Here we search for the share of In replaced by Ga that brings the formation energy of In2CdS4 (Ama2) to −0.652 eV/atom, to within 0.003 eV/atom. Each trial is a calculation with PBEsol in GPAW 26.7.0. Only 0, 25, 50, 75 and 100 % are available as settings for the runs, and any answer must be chosen from among them.

We begin with a first run at 50 %, which gives −0.639 eV/atom.

This is too high, but from a single run we cannot yet tell which way to go, so we make a second run at 100 %. It gives −0.659 eV/atom.

If we draw a straight line through the two most recent results, it meets the target near 82 %. We therefore run at 75 %, the closest available setting, and get −0.651 eV/atom.

The result lies within the tolerance, which means the search is finished. Reaching −0.652 eV/atom took three runs.